This search targets a transverse strain of -0.179 %, within 0.030 %, for Ta2NbTe4Se2 (Cm). The variable is the strain along [001] under uniaxial stress, and PBE+D3(BJ) calculations in VASP 6.6.1 supply each value. Only the settings -1.5, -0.75, +0.75 and +1.5 % enter the calculations, so the answer must come from among them.

Starting at -0.75 %, we find 0.150 %.

The value so far is too high. Since a crystal that is stretched in one direction usually shrinks across it, the search moves to +0.75 %, which gives -0.166 %. This meets the target of -0.179 % within the tolerance, so no further runs are needed.